Problem: at which biaxial strain in the (11-20) plane does the density of Al2Ga3InP3N3 (P31m) reach 4.28 g/cm³, within 0.01 g/cm³? We answer this with PBE calculations in Quantum ESPRESSO. Calculations are available only at the following settings: -1.5, 0, +1.5 and +3 %.

We begin at 0 % and obtain 4.36 g/cm³. Physics tells us that stretching a crystal usually lowers its density. With the current value too high, the search moves to +1.5 %, which gives 4.28 g/cm³. With 4.28 g/cm³ at +1.5 %, the target is met. In total, two runs were needed.